Finding the share of O replaced by Se at which Ta2O5 (Cmmm) reaches a given lattice parameter c

Our task is to locate the share of O replaced by Se that brings the lattice parameter c of Ta2O5 (Cmmm) to 3.8237 Å, within 0.0030 Å, by means of PBEsol calculations in the unnamed code. The admissible settings for a run are 0, 2, 3.33 and 5 %. No other values can be treated.

The calculation at 2 %, our starting point, gives 3.8376 Å.

The value exceeds the target, but one run does not tell us which way to proceed. We therefore try 5 %, which gives 3.7926 Å.

A linear estimate from the last two results places the target near 2.9 %. We therefore run at 3.33 %, the nearest setting available, and obtain 3.8239 Å.

The result is within the tolerance, so the target of 3.8237 Å is met and no further runs are needed.